Selection from crystals that contain nitrogen by transverse speed of sound

Among 9 crystals that contain nitrogen, a crystal with a transverse speed of sound of 4.6 km/s, within 0.1 km/s, was sought. The transverse speed of sound was calculated for one candidate at a time with PBEsol in Quantum ESPRESSO. For each candidate, the volume per atom is available from earlier calculations and is given in the following table.

```
candidate,structure,volume per atom (Å³)
Hf4CN3,Pm-3m,11.6
Al5GaN6,P31m,10.6
YScInN3,P3m1,12.6
Al4N3F3,C2,9.7
AlGa2N3,P3m1,11.1
ScAlN2,P4/nmm,9.9
Sc2AlInN4,P3m1,13.4
Al3PN2,I-4m2,13.2
AlB2N3,I-4m2,7.3
```

For crystals that contain nitrogen, earlier results indicate that the transverse speed of sound tends to be lower when the volume per atom is larger. This was used to select the next candidate.

For Al4N3F3, the first candidate, the calculated transverse speed of sound is 5.2 km/s. This is above the target, so a crystal with a larger volume per atom was chosen next: Al5GaN6, whose volume per atom is 10.6 Å³. It gives 5.6 km/s. Against the rule of thumb, Al5GaN6 lies further from the target. Other factors than the volume per atom evidently matter. The search continues. Since the value exceeds the target, Hf4CN3 was taken next because of its larger volume per atom of 11.6 Å³. The result is 3.7 km/s. Linear estimate: a volume per atom of about 11.1 Å³. Nearest remaining candidate: AlGa2N3, with 11.1 Å³. Result: 4.6 km/s. This crystal meets the criterion, and the search stops here.